Which of the crystals that contain oxygen meets the extinction coefficient at 589 nm requirement

Among 10 crystals that contain oxygen, we look for one whose extinction coefficient at 589 nm equals 2.201 within 0.020. VASP 6.6.1 calculates the extinction coefficient at 589 nm at the PBEsol level for one candidate at a time.

Earlier calculations supply the band gap for every candidate. The table collects these values.

| candidate | structure | band gap (eV) |
|---|---|---|
| ZrGe2SnO6 | P4/mmm | 1.363 |
| GdGaO3 | cubic perovskite | 1.703 |
| Li8GeSnO8 | Amm2 | 3.207 |
| NbO2 | Pbca | 0.000 |
| GaCd2AgO4 | Aem2 | 0.000 |
| LaLu2YO6 | Pmn2_1 | 4.409 |
| KO | P4_2/mnm | 1.806 |
| Zn2GeO4 | I-42d | 1.897 |
| ScAl2Ag3O6 | C2/m | 1.676 |
| GaCd2AgO4 | I-42m | 0.000 |

Among crystals that contain oxygen, those with a larger band gap mostly have a lower extinction coefficient at 589 nm, according to earlier results. We use this to choose the next candidate.

First, ScAl2Ag3O6 yields 0.003.

Below target. Next comes NbO2, with a smaller band gap (0.000 eV), and the result is 2.205.

This crystal fits the target of 2.201, and the search stops here.